# Finding a target volume per atom among crystals of space group Cmmm

The goal is a crystal with a volume per atom of 10.91 Å³. A deviation of up to 0.70 Å³ is accepted. There are 10 crystals of space group Cmmm to choose from. We calculate them one by one with PBE in VASP 6.6.1. We already know the mean atomic mass of every candidate. The values are listed here.

| candidate | mean atomic mass (u) |
|---|---|
| Si3GeO8 | 24 |
| Mg2Cd2SeS3 | 56 |
| Cs3RbF4 | 70 |
| NiAgF4 | 40 |
| Ti3Mn | 50 |
| K2PbPBr | 79 |
| La3Co2Sn7 | 114 |
| Tm2Co3B6 | 53 |
| WMo3 | 118 |
| TaInS2O2 | 65 |

Earlier results for crystals of space group Cmmm show that those with a higher mean atomic mass mostly have a larger volume per atom. This guides the choice of candidate.

We start with TaInS2O2. The calculated volume per atom is 17.03 Å³.

The value exceeds the target. A lower mean atomic mass is called for. NiAgF4 has 40 u and gives 13.43 Å³.

The result is too high. We turn to a lower mean atomic mass and choose Si3GeO8 (24 u). It yields 8.45 Å³.

The search aimed at 10.91 Å³. From the results and the guiding rule, the mean atomic mass of the wanted crystal should fall between 24 u and 40 u. No untried candidate lies there. The value for Si3GeO8, 8.45 Å³, came closest. The search therefore ended without a result.